Cd (hcp) with the biaxial strain in the (0001) plane varied to match a required mean nearest-neighbour distance

Task: find the biaxial strain in the (0001) plane that gave Cd (hcp) a mean nearest-neighbour distance of 2.8520 Å, to within 0.0070 Å. The calculations were done with PBEsol in VASP. Only -4.5, -3, -1.5 and 0 % were open to calculation, so the answer had to be chosen from among these values.

A first run was made at 0 %. It gave 2.9405 Å. At this stage the value was too high. It is known that stretching a crystal usually moves its atoms apart. The search therefore continued with -1.5 %, and the result was 2.8964 Å.

A straight line through the last two runs reached the target at about -3.0 %. The nearest available setting was -3 %, which gave 2.8523 Å. The result was close enough to 2.8520 Å, within the tolerance, and the search stopped here.